# Finding the share of Li replaced by Na that gives LiGaSeS (P3m1) a target lattice parameter c

The question here is at which share of Li replaced by Na the lattice parameter c of LiGaSeS (P3m1) reaches 6.499 Å, within 0.030 Å, and we answer it with PBE calculations in GPAW. Only the settings 0, 33.3, 66.7 and 100 % are available for runs, so the search is limited to these.

At 66.7 %, the first calculation yields 6.725 Å.
Because the result is too high and the trend is not yet known, a second calculation follows at 100 %, with 6.869 Å.
The linear estimate from the last two runs is about 14 %. The closest setting we can use is 0 %, which yields 6.274 Å.
Drawing a straight line through the last two results puts the target near 38 %, so we run at 33.3 %, the closest setting available, and get 6.512 Å.
That is close enough to the target of 6.499 Å, and no further runs are needed.